We look among 13 indium-doped crystals for one whose substitution energy is 1.15 eV, to within 0.20 eV. Each candidate is calculated separately with PBE in the unnamed code. For every candidate, the change in volume per atom is available from earlier calculations. They are listed below.

```
candidate  crystal structure                      defect  change in volume (%)
Cu2GeSe3                Imm2  In-doped, cell of 30 atoms                  1.11
Sn4As3                  R-3m  In-doped, cell of 28 atoms                 −0.51
VAl3                  I4/mmm  In-doped, cell of 36 atoms                  1.48
BeCdSn2P4                I-4  In-doped, cell of 32 atoms                 −0.16
SnS2                   Fd-3m  In-doped, cell of 24 atoms                  0.40
Sc2GeTe4               I-4m2  In-doped, cell of 35 atoms                  1.27
SiGe3O8                 P2/m  In-doped, cell of 48 atoms                  3.66
ZrHfTi2O8               Pmm2  In-doped, cell of 24 atoms                  4.11
Cu3AuSn4                P2/m  In-doped, cell of 32 atoms                 −0.17
Mg3Zn2O5                R-3m  In-doped, cell of 40 atoms                  3.65
Y2ZnPt                P4/mmm  In-doped, cell of 32 atoms                  1.20
Mg2SnO4                 Imma  In-doped, cell of 28 atoms                  0.63
ScTaPb2O6               Amm2  In-doped, cell of 30 atoms                 −0.08
```

Among indium-doped crystals, a larger change in volume per atom has mostly gone with a higher substitution energy in earlier results, so the search uses that.

In-doped ZrHfTi2O8 first. Its substitution energy is 6.63 eV.

The result is above the target, so we move to a smaller change in volume per atom. In-doped Mg2SnO4 has 0.63 % and gives 2.43 eV.

A straight line through the last two results puts the target at a change in volume per atom of about −0.43 %. Of the candidates left, In-doped Sn4As3 comes nearest, at −0.51 %, and gives 0.04 eV.

On a straight line through the last two points, the target needs a change in volume per atom of roughly 0.02 %. Nearest among those left: In-doped ScTaPb2O6, at −0.08 %. It gives 1.14 eV.

This is the crystal that was sought, with a value matching 1.15 eV.